A search among films with (11-20) faces for a chosen surface energy

This section describes a search among 10 films with (11-20) faces for a surface energy of 0.951 J/m², allowing 0.080 J/m². Candidates are calculated one at a time with PET-OMAD-S in UPET.

The following table gives the mean nearest-neighbour distance for each candidate. All values come from earlier calculations.

| candidate | crystal structure | film | mean nearest-neighbour distance (Å) |
|---|---|---|---|
| Re3N(11-20) | P-6m2 | 8.4 Å | 2.2086 |
| HfWN2(11-20) | P-6m2 | 5.8 Å | 2.0767 |
| MgZn3O4(11-20) | R-3m | 6.1 Å | 1.9973 |
| AlCu(11-20) | R-3m | 5.5 Å | 2.4867 |
| Al2SbAs(11-20) | R3m | 10.6 Å | 2.4965 |
| TaInSe2(11-20) | P-6m2 | 5.1 Å | 2.6245 |
| HfMoN2(11-20) | P-6m2 | 4.4 Å | 2.0756 |
| MgS(11-20) | wurtzite | 10.1 Å | 2.3996 |
| SnPb4Te4Se(11-20) | R3m | 6.8 Å | 2.9086 |
| Ga2BiSb(11-20) | R3m | 9.0 Å | 2.6698 |

We know from earlier results that, within films with (11-20) faces, a larger mean nearest-neighbour distance usually comes with a lower surface energy, and we let this guide the choice. The search opens with AlCu(11-20), which gives 1.393 J/m². This is too high, so the next candidate should have a larger mean nearest-neighbour distance. We take Ga2BiSb(11-20), with a mean nearest-neighbour distance of 2.6698 Å, and obtain 0.421 J/m². If the value changed linearly with the mean nearest-neighbour distance, the target would lie at about 2.5700 Å. Of the candidates still open, TaInSe2(11-20) (2.6245 Å) is the closest, and it gives 0.960 J/m². The result agrees with the target within the tolerance, so the search ends with this crystal.